Which pressure gives the wanted minimum optical phonon frequency for Si3Ge3Sn2 (P3m1)

I looked for the pressure at which Si3Ge3Sn2 (P3m1) has a minimum optical phonon frequency of 33 cm⁻¹, within 1 cm⁻¹. The runs used PBEsol in VASP. Keep in mind that the settings are limited to 0, 2, 4 and 8 GPa.

I began with a run at 4 GPa. It came out at 30 cm⁻¹.
That is too low. One run doesn't tell which way to go, so I ran a second one at 8 GPa. It gave 27 cm⁻¹.
A straight line through the last two runs reaches the target at about 0.0 GPa. The nearest available setting is 0 GPa. It gave 36 cm⁻¹.
A straight line through the two latest results hits the target near 2.7 GPa. The nearest setting is 2 GPa, and there the result was 33 cm⁻¹.
This lies within the tolerance of the target. The search took four runs.